We searched 11 point defects in crystals that contain titanium for one with a substitution energy of 8.57 eV, within 0.07 eV, calculating the substitution energy of each candidate in turn with r2SCAN in the unnamed plane-wave code.

The distance to the site's neighbours of each candidate was already known from earlier calculations and is listed below.

| candidate | crystal structure | defect | mean distance to neighbours (Å) |
|---|---|---|---|
| Ti4Co7Ge6 | Im-3m | As-doped, cell of 34 atoms | 2.3412 |
| Ti2PdPt9 | P4/mmm | Co-doped, cell of 24 atoms | 2.7165 |
| TiPt3 | P6_3/mmc | Hf-doped, cell of 32 atoms | 2.8032 |
| TiNb2N3 | Cmcm | V-doped, cell of 24 atoms | 2.1496 |
| TiNbB2 | Amm2 | Mo-doped, cell of 28 atoms | 2.3877 |
| MgTiNi2Sb2 | I-42d | Co-doped, cell of 24 atoms | 2.5604 |
| Ti4Mo4C5 | Cm | Hf-doped, cell of 26 atoms | 2.2481 |
| SrTiO3 | I4/mcm | C-doped, cell of 40 atoms | 2.0729 |
| Ti6TaVC4 | Cm | W-doped, cell of 24 atoms | 2.0952 |
| TiSi | Cmmm | Ta-doped, cell of 32 atoms | 2.7678 |
| HfTiSe2S2 | – | Cl-doped, sheet, cell of 36 atoms | 2.6722 |

We used a trend seen in earlier results for point defects in crystals that contain titanium: a larger distance to the site's neighbours mostly went with a lower substitution energy. First, V-doped TiNb2N3 was calculated, giving a substitution energy of 1.31 eV. Because the last result was too low, C-doped SrTiO3, with a smaller distance to the site's neighbours of 2.0729 Å, was calculated next and gave 8.58 eV. This crystal met the requirement, and no further candidates were checked.